The question taken up next concerns ZnGeO3 (R3c): which share of Ge replaced by Si gives it a volume per atom of 9.428 Å³, to within 0.030 Å³? It is settled by calculations with rigid-ion Morse in LAMMPS. Calculations are available at 0, 25, 75 and 100 % and at no other settings.

Starting at 100 % gives a value of 8.851 Å³. Too low a value from the first run, made at the end of the available range, leaves only one direction open. The next run therefore uses 75 % and gives 8.976 Å³. Since the value moved towards the target without getting there, 0 %, further in the same direction, is tried next and gives 9.446 Å³. That is close enough to the target of 9.428 Å³, so no further run is needed.